For SrPtTeO6 (P312), we are looking for the biaxial strain in the (0001) plane that gives a density of 6.674 g/cm³ within 0.010 g/cm³. Each run is a PBEsol calculation in VASP. We can carry out the calculations at -4.5, -3, -1.5 and 0 %, and at no other settings.

At 0 %, the starting point, the result is 6.581 g/cm³. Our current value is too low, and stretching a crystal usually lowers its density. That tells us which side to search, so the next setting was -1.5 %, giving 6.668 g/cm³. That is within the tolerance, so the search ends here after two runs.